Target: a transverse strain of −0.198 % ± 0.020 % for NbMoSeS3 (P3m1). Setting varied: strain along [1-100] under uniaxial stress. Method: PBE+D3(BJ), run in VASP. Runs are possible only at the following settings: -1, -0.5, +0.5 and +1 %.

Starting at −1 %, the result is 0.202 %. So far the value is too high, and a crystal that is stretched in one direction usually shrinks across it. Hence the next run uses +0.5 %. Result: −0.097 %. Drawing a straight line through the last two results puts the target near +1.01 %. The run at +1 %, the nearest setting, gives −0.190 %. That is within the tolerance. The search stops here, after three runs.

Every run made so far is collected below, earliest first.

| strain (%) | transverse strain (%) |
|---|---|
| −1 | 0.202 |
| 0.5 | −0.097 |
| 1 | −0.190 |